For Si11Ge (Cm), I searched for the biaxial strain in the (001) plane that gives a mean nearest-neighbour distance of 2.385 Å within 0.002 Å, using PBE in GPAW 26.7.0. Only 0, +1.2, +2.4 and +3.6 % can be run, and nothing in between.

I began at 0 % and got 2.372 Å. Current result: too low. Stretching a crystal usually moves its atoms apart, so the correction points one way, and +2.4 % is the next run. It gives 2.390 Å. The last two runs, joined by a straight line, reach the target at roughly +1.7 %. At +1.2 %, the nearest possible setting, the result is 2.382 Å. Between +1.2 % and +2.4 % there is no other available setting, and the target, 2.385 Å, lies between their results without either one being within the tolerance. +1.2 % comes closest with 2.382 Å. Interpolating linearly gives roughly +1.6 % for the target.